### Which strain along [1-100] under uniaxial stress sets the volume per atom of Hf4Te3Se3S2 (P3m1) to a given value

Calculations with PBE+D3(BJ) in VASP 6.6.1 were used to find the strain along [1-100] under uniaxial stress at which the volume per atom of Hf4Te3Se3S2 (P3m1) is 25.099 Å³, within 0.030 Å³. Only -2, -1, 0, +1 and +2 % can be run, and nothing in between.

I began at -2 % and got 24.927 Å³. The last value is too low, and stretching a crystal usually gives it more volume. The next setting is therefore 0 %, with a result of 25.243 Å³. From a linear estimate the target lies at about -0.9 %, so next is -1 %, the closest available. It gives 25.086 Å³. The target was 25.099 Å³, and this result is within the tolerance, which ends the search.